How the biaxial strain in the (001) plane sets the in-plane stress of SrZnPt (Ima2)

Our aim is an in-plane stress of 1.10 GPa for SrZnPt (Ima2), within 0.10 GPa, by choosing the biaxial strain in the (001) plane. We find the right setting through SevenNet-l3i5 calculations done with SevenNet 0.13.0. Only the following settings can be computed: -1.6, -0.8, +0.8 and +1.6 %.

We start with +1.6 % and obtain 1.37 GPa. The result is too high. Physics helps with the next choice here: more stretching needs more tensile stress. Following this, we move to +0.8 %, which gives 0.70 GPa. Between +0.8 % and +1.6 % there is no further setting to try, and the target of 1.10 GPa sits between their results without either one being close enough. We therefore report +1.6 %, whose result of 1.37 GPa is the closer one. If the value changed linearly between the two, the target would be reached at about +1.28 %.